## Finding the share of Si replaced by Ge that gives Si (diamond) a chosen Poisson's ratio

The aim is to find the share of Si replaced by Ge at which Si (diamond) has a Poisson's ratio of 0.2058, to within 0.0030. Each trial setting is calculated with Tersoff using LAMMPS 22 Jul 2025. Runs are available at 0, 37.5, 62.5, 75 and 100 % and at no other settings.

We begin at 37.5 % and obtain 0.2419.
The result is higher than wanted. Which way to move is not yet known from one run, so the next calculation is at 75 %. It gives 0.2131.
The change was in the right direction but too small. Going further, to 100 %, gives 0.1957.
Since 75 % and 100 % are neighbours among the available settings and the target of 0.2058 lies between their results, there is nothing further to try. Neither result is within the tolerance. The nearer one belongs to 75 %, at 0.2131. Interpolating linearly between them, the target would be met at roughly 85 %.